Let's find which thickness of a film with (0001) faces brings the mean nearest-neighbour distance of NbMo2 (CdI2 type) to 2.6711 Å, within 0.0060 Å. The calculations use PBE in Quantum ESPRESSO 7.5. Runs exist for 5.6, 8.4, 11.2 and 14 Å. Those are the only settings we can pick from.

Our first setting is 11.2 Å, and it gives 2.6476 Å.

We're below the target, and from one run we can't see which way to go. The next run, at 14 Å, gives 2.6692 Å. That meets the target of 2.6711 Å within the tolerance. The search took two runs in total.